Calculations with PBEsol in VASP are used to find the biaxial strain in the (001) plane at which the strain normal to the plane of Nd2CuO4 (I4/mmm) comes to -0.889 %, allowing a deviation of 0.090 %. Calculations can be performed only at the following settings: -1.5, -0.75, +0.75 and +1.5 %.

A first calculation at -1.5 % yields 0.956 %. The next run uses -0.75 % and gives 0.464 %. This setting was chosen because the value so far was too high, and a crystal that is stretched in a plane usually gets thinner across it. On a linear estimate from the preceding two runs, the target should be met near +1.31 %. The next run is at +1.5 %, the nearest setting available, and gives -0.874 %. This result agrees with the target of -0.889 % within the tolerance, and the search ends after three runs.